At which thickness of a film with (100) faces does the mean nearest-neighbour distance of NiAs2 (Pnnm) reach 2.3341 Å, within 0.0030 Å? Calculations with PBE in CP2K 2026.2 answer this. The data set covers 4.7, 7, 9.3 and 11.7 Å and no other settings.

At 9.3 Å, the first run gives 2.3217 Å.

This is too low. One run does not show which way to go, so a second run is made at 7 Å. It gives 2.3170 Å.

The last step went the wrong way. The next run is at 11.7 Å, on the other side. It gives 2.3344 Å.

That is within the tolerance. In total the search took three runs.